Finding a crystal with the right density of states near the Fermi level among crystals of space group P4/mmm

Here there are 12 crystals of space group P4/mmm, and the goal is the one whose density of states near the Fermi level comes to 0.31 states/eV per atom, within 0.03 states/eV per atom. Each candidate is calculated separately with WC, using SIESTA. The geometries used here come from an earlier relaxation with PBEsol.

Each candidate's mean atomic mass is already available, as listed here:

```
candidate   mean atomic mass (u)
Sr2TiFeO6                  37.49
Nb2CuRu                    87.61
Mg6CuAu                    50.79
Fe5Co4Ni                   57.36
La2AlFeO6                  45.66
Ni6PdPt                    81.71
Sr2TiNbO6                  41.20
ZrTi2PbO6                  49.02
Ba2TiFeO6                  47.44
HfTi2NiSi4                 55.66
SrZrTi2O6                  37.06
La2NiSnO6                  55.12
```

What guides the choice is a trend in earlier results for crystals of space group P4/mmm: where the mean atomic mass is higher, the density of states near the Fermi level is mostly higher too. The first candidate is La2AlFeO6, with a density of states near the Fermi level of 0.25 states/eV per atom. Since that is too low, Ba2TiFeO6, with a higher mean atomic mass of 47.44 u, is next. Result: 0.16 states/eV per atom. The result for Ba2TiFeO6 moved away from the target, against the rule of thumb, so the mean atomic mass isn't the whole story. Still, the search goes on. We're below the target, so we pick Mg6CuAu, whose mean atomic mass of 50.79 u is higher. That gives 0.33 states/eV per atom. That settles it: this crystal is the one we were looking for.